The question here is which of 12 crystals that contain magnesium has a density of 6.65 g/cm³, within 0.10 g/cm³. The density was calculated with r2SCAN in GPAW 26.7.0, for one candidate at a time. The mean atomic mass of every candidate is known in advance and is listed below.

```
candidate         structure  mean atomic mass (u)
Mg3Pd3P4              P-43m                 51.61
SrMgO2               P4/mmm                 35.98
CaMg2CdS4                Cm                 41.17
MgZn2O3               I-4m2                 33.84
MgCdS2                 R-3m                 50.21
MgAlSbTe                R3m                 75.16
Mg7CdSi4              P-43m                 32.91
MgHg3Te4              P-43m                142.06
LiMg                 P4/mmm                 15.62
LiMg              CsCl type                 15.62
MgZrO3     cubic perovskite                 32.71
MgTe            zinc blende                 75.95
```

For crystals that contain magnesium, earlier results indicate that the density is mostly higher where the mean atomic mass is higher. The choice of candidates follows this trend.

A first calculation for Mg7CdSi4 gives 2.58 g/cm³. The result falls short of the target, which points to a crystal with a higher mean atomic mass. For MgTe, with 75.95 u, the value is 3.73 g/cm³. Since the result is too low, we moved to a higher mean atomic mass and calculated MgHg3Te4 (142.06 u), obtaining 6.72 g/cm³. The search is complete: this is the crystal being looked for.